For BiSbTe3 (P3m1), we look for the pressure at which the density comes to 7.429 g/cm³, allowing 0.020 g/cm³ either way. We use MACE-MPA-0+D3(BJ) in MACE for each calculation. One practical point before we go on: calculations can be done only at 0, 0.5, 1 and 2 GPa.

The calculation at 0 GPa comes first and gives 7.247 g/cm³. The current result is too low. We can use what we know, namely that pressure raises the density, to pick 1 GPa as the next setting. It gives 7.421 g/cm³. This result is within the tolerance, and we are done after two runs.